Calculations with PBEsol in VASP are made one candidate at a time, to find which of 12 crystals that contain selenium has a Fermi velocity of 6.84 ×10⁵ m/s, within 0.20 ×10⁵ m/s. Each candidate's mean nearest-neighbour distance has been calculated before, and the values are listed below.

```json
[
  {"candidate": "CdSiSeC (P3m1)", "mean nearest-neighbour distance (Å)": 2.051},
  {"candidate": "BiSe3 (R3m)", "mean nearest-neighbour distance (Å)": 2.914},
  {"candidate": "ZnCrSe2 (P3m1)", "mean nearest-neighbour distance (Å)": 2.448},
  {"candidate": "HfSe (NiAs type)", "mean nearest-neighbour distance (Å)": 2.700},
  {"candidate": "CuSe (rock salt)", "mean nearest-neighbour distance (Å)": 2.526},
  {"candidate": "HgSnTeSe (Pmm2)", "mean nearest-neighbour distance (Å)": 2.838},
  {"candidate": "LiAsSe2 (P4/mmm)", "mean nearest-neighbour distance (Å)": 2.628},
  {"candidate": "GaCuSeO (R3m)", "mean nearest-neighbour distance (Å)": 2.126},
  {"candidate": "KVSe2 (R3m)", "mean nearest-neighbour distance (Å)": 2.721},
  {"candidate": "CuPtSeO (R3m)", "mean nearest-neighbour distance (Å)": 2.073},
  {"candidate": "PtGeTeSe (P4/mmm)", "mean nearest-neighbour distance (Å)": 2.740},
  {"candidate": "TlAgSe2 (R-3m)", "mean nearest-neighbour distance (Å)": 2.776}
]
```

Previous results offer a hint for crystals that contain selenium: where the mean nearest-neighbour distance is larger, the Fermi velocity is mostly higher too.

The search starts with LiAsSe2, which gives 3.49 ×10⁵ m/s. To bring the value up, a crystal with a larger mean nearest-neighbour distance is chosen: HgSnTeSe, at 2.838 Å. It gives 6.88 ×10⁵ m/s. This crystal fits, and the search ends here.